### Volume per atom of InTe (rock salt) as a function of strain along [111] under uniaxial stress

At which strain along [111] under uniaxial stress does the volume per atom of InTe (rock salt) come to 29.244 Å³, within 0.020 Å³? Runs with PET-OMAD-S in UPET 0.3.1 were made to find out. Runs were possible only at the following settings: -2.4, -1.2, 0, +1.2 and +2.4 %.

A first run at +1.2 % gave 29.130 Å³. The next setting, +2.4 %, was chosen on the side indicated by the fact that stretching a crystal usually gives it more volume, as the value so far was too low. It gave 29.240 Å³. This was close enough to 29.244 Å³, and the search was closed after two runs.